### Screening crystals of space group P4mm for a specified bulk modulus

Among 8 crystals of space group P4mm, we seek a bulk modulus of 265 GPa, allowing a deviation of 8 GPa. Calculations with PET-OMAD-S in UPET proceed one candidate at a time.

Earlier calculations give the volume per atom of each candidate, as the following table lists.

```
candidate     volume per atom (Å³)
Hf3WCN3                       11.2
BaZrAg2Sb4                    25.3
BaScAg2Sb4                    25.4
CuRuMo2                       13.9
Al7Cu3Ir2Ru2                  13.1
BaTiAg2Sb4                    24.8
BaHfAg2Sb4                    25.2
NaTi2PC                       18.8
```

The choice of the next candidate follows a trend seen in earlier results for crystals of space group P4mm: a larger volume per atom mostly comes with a lower bulk modulus. A first calculation, for Al7Cu3Ir2Ru2, returns 168 GPa. The value lies below the target. We therefore choose Hf3WCN3, with a smaller volume per atom of 11.2 Å³, and obtain 269 GPa. The crystal therefore satisfies the condition, and the search stops here.